# Biaxial strain in the (001) plane as a means of setting the mean nearest-neighbour distance of LaNbAlPbO6 (F-43m)

We determine the biaxial strain in the (001) plane at which the mean nearest-neighbour distance of LaNbAlPbO6 (F-43m) reaches 2.04 Å to within 0.01 Å, using PET-MAD-S 1.6 calculations performed with UPET. The available runs are restricted to settings of -4.5, -3, -1.5 and 0 %.

The search starts at 0 % and returns 2.08 Å.

The value obtained so far is too high. Since stretching a crystal usually moves its atoms apart, the next run used -1.5 %, which gave 2.06 Å.

From a linear estimate through the last two points, the target is expected near -3.0 %. We therefore run at -3 %, the closest available setting, and obtain 2.04 Å.

This value lies within the tolerance, and the search therefore ends after three runs.